Among 9 crystals that contain potassium, one with a volume per atom of 14.93 Å³, within 0.20 Å³, is sought. Calculations with PBE+U in VASP are run one candidate at a time.

All candidates have a known mean atomic mass. The table gives these values.

| candidate | structure | mean atomic mass (u) |
|---|---|---|
| KNiSnO4 | Pnma | 40.07 |
| RbKV2F8 | Pmmn | 31.54 |
| KCr3Si2O9 | Cmcm | 26.35 |
| KCrTlO3 | Cmcm | 57.25 |
| Cs2KNiF6 | Fm-3m | 47.76 |
| K3VF6 | I4/mmm | 28.22 |
| KCoSi3O8 | P-1 | 23.87 |
| K3YMn2O6 | Pnnm | 34.34 |
| CsKCoF5 | Cmcm | 40.74 |

Earlier results for crystals that contain potassium show a trend. Those with a higher mean atomic mass mostly have a larger volume per atom. We use this to guide the choice. CsKCoF5 is the first candidate. It gives 19.90 Å³. Too high. A crystal with a lower mean atomic mass is next. KCoSi3O8 has 23.87 u and gives 15.03 Å³. This crystal is the one we looked for. The search ends here.